In this example we search among 10 crystals of space group P3m1. The goal is an effective electron mass of 0.478 mₑ, within 0.030 mₑ. We run PBEsol calculations in VASP, one candidate after another. We already know the band gap for every candidate from earlier calculations. Here they are.

| candidate | band gap (eV) |
|---|---|
| Ga3AsP2 | 1.2 |
| Zn4CdS5 | 1.4 |
| Cu2ICl | 0.5 |
| Sc3Al2GaN6 | 2.6 |
| ScAl4BN6 | 2.3 |
| ZnCd2Te2Se | 0.3 |
| YAgSe2 | 1.5 |
| CaBeSeS | 1.6 |
| MgZn2TeS2 | 0.5 |
| Ca2PI | 1.9 |

Earlier work on crystals of space group P3m1 gives us a hint. If the band gap is larger, the effective electron mass is mostly larger as well. We follow this hint when choosing.

1. We start with Zn4CdS5. The calculation gives 0.181 mₑ.
2. The value lies below the target. The next candidate should have a larger band gap. ScAl4BN6 has 2.3 eV, and it gives 0.757 mₑ.
3. A straight line through the last two results puts the target at a band gap of about 1.9 eV. Of the remaining candidates, Ca2PI comes nearest (1.9 eV), and it gives 0.740 mₑ.
4. The target is lower than this. We move to a crystal with a smaller band gap. That is YAgSe2, at 1.5 eV. The result is 0.196 mₑ.
5. A linear estimate from the last two results places the target near a band gap of 1.7 eV. The closest remaining candidate is CaBeSeS, at 1.6 eV, giving 0.286 mₑ.

This search ends without finding the wanted crystal. The results so far narrow the band gap down to a range. The search rule narrows it in the same way. That range runs from 1.6 eV to 1.9 eV. No untried candidate has a band gap inside it. The closest we came was CaBeSeS, at 0.286 mₑ.